## Tuning the mean nearest-neighbour distance of In2SeS (P-6m2) by biaxial strain in the (0001) plane

The mean nearest-neighbour distance of In2SeS (P-6m2) is to be brought to 2.606 Å, within 0.001 Å, by choosing the biaxial strain in the (0001) plane. The calculations use VASP with PBE+D3(BJ). Calculations can be done at 0, +1, +2 and +3 % and at no other setting.

Starting at 0 %, the result is 2.598 Å.

It is known that stretching a crystal usually moves its atoms apart. With the current value too low, the search continues at +1 %, which yields 2.607 Å. With this value the target of 2.606 Å is met, and no further run is needed.